Locating a prescribed formation energy within crystals that contain gallium

Which of 10 crystals that contain gallium has a formation energy of -0.454 eV/atom, within 0.030 eV/atom? The formation energy is calculated with PBE in ABINIT, one candidate at a time.

The following table gives the mean atomic mass of each candidate, known before the search.

```
candidate   structure  mean atomic mass (u)
AlGaInSb3        Imm2                    96
AlGaSbAs         P3m1                    73
AlGa2As2N       I-4m2                    55
NaAlGaAgO4       P3m1                    36
LiGaS2            R3m                    35
Al2GaInP4          Pm                    45
AlGa6InP8          Pm                    50
GaInAsN          Pmm2                    68
AlGaBiAs         Pmm2                    95
Ga3Sb2P        C222_1                    81
```

The search is guided by earlier results for crystals that contain gallium, in which a higher mean atomic mass mostly came with a higher formation energy. Run 1: GaInAsN, with a formation energy of 0.033 eV/atom. Above target, so the next candidate is Al2GaInP4, with a lower mean atomic mass of 45 u. It gives -0.463 eV/atom. The crystal meets the criterion, so no further candidate is needed. Total: two runs.